The aim is to find the strain along [1-100] under uniaxial stress that brings the volume per atom of Ti2AlC (P6_3/mmc) to 13.03 Å³, to within 0.01 Å³. Calculations use LDA in the unnamed code. Any run has to use one of -3, -2, -1 and 0 %.

We start at 0 % and obtain 13.29 Å³.

It is known that stretching a crystal usually gives it more volume. As the current value is too high, the search moves to -2 % and obtains 13.12 Å³.

Drawing a straight line through the last two points puts the target near -3.1 %. We run the closest available setting, -3 %, and get 13.04 Å³.

Since this falls within the tolerance, no further run is needed.

All runs, in the sequence in which they were carried out, are collected here.

| strain (%) | volume per atom (Å³) |
|---|---|
| 0 | 13.29 |
| -2 | 13.12 |
| -3 | 13.04 |